Matching a set Fermi velocity within crystals with the bcc structure

Among 14 crystals with the bcc structure, the search looks for a Fermi velocity of 6.013 ×10⁵ m/s, within 0.500 ×10⁵ m/s. Each candidate receives its own calculation with WC in Quantum ESPRESSO.

Each candidate already has a calculated mean nearest-neighbour distance from earlier work, listed here:

| candidate | mean nearest-neighbour distance (Å) |
|---|---|
| Nb | 2.8399 |
| Fe | 2.4201 |
| Ti | 2.7824 |
| W | 2.7391 |
| Na | 3.6345 |
| K | 4.4842 |
| Ta | 2.8472 |
| Cs | 5.2398 |
| Co | 2.4002 |
| In | 3.2294 |
| Rb | 4.8565 |
| Sn | 3.2387 |
| V | 2.5641 |
| Ni | 2.3885 |

Among crystals with the bcc structure, a larger mean nearest-neighbour distance mostly goes with a higher Fermi velocity, according to earlier results. The search uses this to choose candidates.

Starting with K, the search obtains 8.480 ×10⁵ m/s. The value is too high, so Na, with a smaller mean nearest-neighbour distance of 3.6345 Å, comes next and gives 10.657 ×10⁵ m/s. The result for Na moves away from the target, against the rule of thumb, so the mean nearest-neighbour distance does not settle the matter alone. Since the value lies above the target, the search picks V, whose mean nearest-neighbour distance of 2.5641 Å is smaller. It gives 4.090 ×10⁵ m/s. A linear estimate from the last two results places the target near a mean nearest-neighbour distance of 2.8775 Å. The closest candidate left is Ta, at 2.8472 Å, which yields 6.101 ×10⁵ m/s. This crystal meets the target of 6.013 ×10⁵ m/s, so no further candidate follows.